Target: a density of 4.711 g/cm³ (tolerance 0.200 g/cm³) among 13 crystals that contain germanium. I run PBEsol in VASP 6.6.1 on one candidate after another. The mean atomic mass is already known for every candidate:

| candidate | mean atomic mass (u) |
|---|---|
| Ge2BiSb3S8 (C222) | 69.7 |
| Ge6TeSe5 (Cm) | 79.9 |
| Y2Ge2O7 (C2/m) | 39.6 |
| HfGe2N4 (Cc) | 54.3 |
| ScVSiGe (Pmc2_1) | 49.2 |
| CrNiGe (P6_3/mmc) | 61.1 |
| GeSn3 (C2/m) | 107.2 |
| Ti2SiGe (C2/m) | 49.1 |
| Ru6SiGe2 (P-6) | 86.6 |
| Si7Ge (R3m) | 33.7 |
| SiGe3As4O2 (P1) | 57.8 |
| VPtSiGe (Pm) | 86.7 |
| Pt3Ge (I4/mcm) | 164.5 |

In earlier results for crystals that contain germanium, mean atomic masses and densities mostly rise together, a higher mean atomic mass with a higher density. That guides which candidate I try.

I begin with ScVSiGe and get 5.248 g/cm³. That is above the target. I move to a lower mean atomic mass and take Ti2SiGe (49.1 u), which gives 5.478 g/cm³. Against the rule of thumb, Ti2SiGe takes me further from the target. The mean atomic mass alone does not decide it, and I go on. Since the value is too high, I pick Y2Ge2O7, whose mean atomic mass is lower at 39.6 u. Result: 4.694 g/cm³. This crystal meets the target of 4.711 g/cm³, and the search is over.